At which strain along [010] under uniaxial stress does the volume per atom of MnCr2S4 (C2/m) reach 15.793 Å³, within 0.020 Å³? I answer this with PBEsol calculations in GPAW. The settings I can compute are limited to -1.2, 0, +1.2 and +2.4 %.

Starting at +1.2 %, I get 15.902 Å³. The value so far is too high. Since stretching a crystal usually gives it more volume, I moved to -1.2 %, which gives 15.571 Å³. The linear estimate from the last two runs is about +0.4 %. I run the closest setting, 0 %, and get 15.796 Å³. That is within the tolerance, so the search ends here.